The question is this. At which share of Al replaced by Ga does the lattice parameter a of InAlSb2 (P-4m2) reach 4.463 Å, within 0.001 Å? Calculations with PET-MAD-S 1.6+D3(BJ) in UPET 0.3.1 will answer it. Only the settings 0, 25, 50, 75 and 100 % can be computed. Values between them are not available.

The first setting is 100 %. It gives 4.447 Å. The value from the first run is too low. That run used the outermost setting, so nothing lies further in that direction. We therefore turn to 50 %, and obtain 4.454 Å. The last step went the right way, but not far enough. The next run is at 0 %, further on. It gives 4.463 Å. This lies within the tolerance of the target, so the search ends.